**Search for the biaxial strain in the (100) plane that gives K6Si2O7 (P2_1/c) a target volume per atom**

At which biaxial strain in the (100) plane does K6Si2O7 (P2_1/c) have a volume per atom of 18.1 Å³? A deviation of up to 0.1 Å³ is accepted. The search uses PBE calculations run in VASP. No runs can be made at settings other than 0, +1.5, +3 and +4.5 %.

Run 1: 0 %. Result: 17.8 Å³.

The current value is too low. It is known that stretching a crystal usually gives it more volume. The next setting is chosen on that basis. The run uses +1.5 %. It gives 18.1 Å³. This value is within the tolerance around the target of 18.1 Å³. The search is complete after two runs.